Using MACE 0.3.16 with MACE-MPA-0, we vary the share of La replaced by Y for LaHO (P4/nmm) until its density comes to 4.84 g/cm³, within 0.05 g/cm³. Calculations can be done at 0, 37.5, 50, 87.5 and 100 % only, which sets the resolution of the answer.

A first run at 100 % yields 4.65 g/cm³. Run one was made at the edge of the available settings. Its value was too low, which leaves settings on one side only. Setting 87.5 % comes next and gives 4.81 g/cm³. With this, the target is met and the search is complete.